**Longitudinal speed of sound across crystals of space group P4/nmm: finding a match to the target**

Out of 9 crystals of space group P4/nmm, which one has a longitudinal speed of sound of 5.320 km/s within 0.200 km/s? Candidates are calculated one at a time with PET-OMAD-S in UPET to answer this. From earlier calculations, the volume per atom of each candidate is already known:

| candidate | volume per atom (Å³) |
|---|---|
| BaCuSF | 18.35 |
| KCdSb | 30.99 |
| TaNbAl6 | 15.62 |
| CuIr | 12.88 |
| CsLiTe | 33.77 |
| TaSiAs | 15.84 |
| LiBeP | 12.76 |
| TiV2N | 11.36 |
| WMo | 15.52 |

For crystals of space group P4/nmm, earlier results show that the longitudinal speed of sound is mostly lower where the volume per atom is larger, so the search follows that trend. The search begins with TaNbAl6, for which the longitudinal speed of sound is 6.326 km/s. As the result lies above the target, the search continues with BaCuSF, where the volume per atom is larger at 18.35 Å³, and obtains 4.296 km/s. A linear estimate from the last two results points to a volume per atom of roughly 16.97 Å³. The nearest remaining crystal is TaSiAs (15.84 Å³), and its result is 5.393 km/s. Since this meets the target value 5.320 km/s, the search is finished.